## Finding a target electron affinity among films that contain gallium

I look among 12 films that contain gallium for one with an electron affinity of 4.41 eV, within 0.02 eV. Each candidate is calculated separately with LDA in VASP. The crystal structures come from an earlier relaxation with r2SCAN.

From earlier calculations I already know the band gap of every candidate:

| candidate | crystal structure | film | band gap (eV) |
|---|---|---|---|
| SrGaSiH(11-20) | P3m1 | 8.3 Å | 0.46 |
| AlGa2As3(010) | Imm2 | 18.1 Å | 0.81 |
| Al2Ga3Sb4As(100) | Imm2 | 8.6 Å | 0.44 |
| GaCuO2(11-20) | R-3m | 8.9 Å | 0.77 |
| AlGa3PN3(010) | Cm | 8.3 Å | 1.19 |
| GaInAs2(11-20) | R3m | 8.3 Å | 0.93 |
| AlGaSbAs(11-20) | P3m1 | 8.4 Å | 1.02 |
| Al2GaAs3(11-20) | P3m1 | 6.0 Å | 0.32 |
| Al4GaSb5(010) | Imm2 | 10.9 Å | 0.55 |
| Al2GaIn2As5(11-20) | R3m | 8.3 Å | 1.11 |
| Al3GaP2N2(11-20) | P3m1 | 8.7 Å | 0.92 |
| LiGaSe2(110) | I-42d | 10.4 Å | 2.22 |

Earlier results for films that contain gallium show that those with a larger band gap mostly have a smaller electron affinity. I use this to choose the next candidate.

I begin the search with GaCuO2(11-20) and obtain 4.38 eV.

The result is below the target. I therefore choose Al4GaSb5(010), with a smaller band gap of 0.55 eV, and get 4.41 eV.

It matches the target of 4.41 eV within the tolerance, so this is the crystal I was looking for.